Which of the films with (10-10) faces that contain selenium has the wanted surface energy

Aim: among 11 films with (10-10) faces that contain selenium, find one with a surface energy of 0.252 J/m², within 0.010 J/m². Candidates are calculated one by one with r2SCAN in VASP. The table lists the mean nearest-neighbour distance for each candidate, taken from earlier calculations.

| candidate | crystal structure | film | mean nearest-neighbour distance (Å) |
|---|---|---|---|
| Pb6Te5Se(10-10) | P-3m1 | 11.7 Å | 3.053 |
| Cd3TeSe2(10-10) | P6_3mc | 3.8 Å | 2.618 |
| ZnSe(10-10) | P6_3mc | 10.3 Å | 2.386 |
| Cd2SeS(10-10) | P6_3mc | 11.0 Å | 2.523 |
| CdPbSe2(10-10) | P6_3mc | 11.0 Å | 2.709 |
| CdPbSeS(10-10) | P6_3mc | 10.7 Å | 2.657 |
| CdSe(10-10) | wurtzite | 15.2 Å | 2.618 |
| ZnPbSeS(10-10) | P6_3mc | 3.4 Å | 2.445 |
| Mg3Se2S(10-10) | P-3m1 | 9.8 Å | 2.497 |
| NiSe(10-10) | NiAs type | 12.6 Å | 2.452 |
| HgSe(10-10) | P3_121 | 6.2 Å | 2.515 |

Earlier results for films with (10-10) faces that contain selenium show that those with a larger mean nearest-neighbour distance mostly have a lower surface energy. This guides the choice here, though the rule is drawn from films with (10-10) faces that contain selenium only.

The first candidate is HgSe(10-10), with a surface energy of 0.330 J/m². That is too high, so next comes a crystal with a larger mean nearest-neighbour distance: Cd2SeS(10-10), at 2.523 Å. It gives 0.447 J/m². Against the rule of thumb, Cd2SeS(10-10) ends up further from the target. Clearly mean nearest-neighbour distance is not the only factor. The search goes on. Since the value is too high, CdPbSeS(10-10) is chosen for its larger mean nearest-neighbour distance of 2.657 Å. Its result is 0.206 J/m². Since the value is too low, Cd3TeSe2(10-10) is chosen for its smaller mean nearest-neighbour distance of 2.618 Å. Its result is 0.252 J/m². This is the crystal that was looked for, so the search ends here.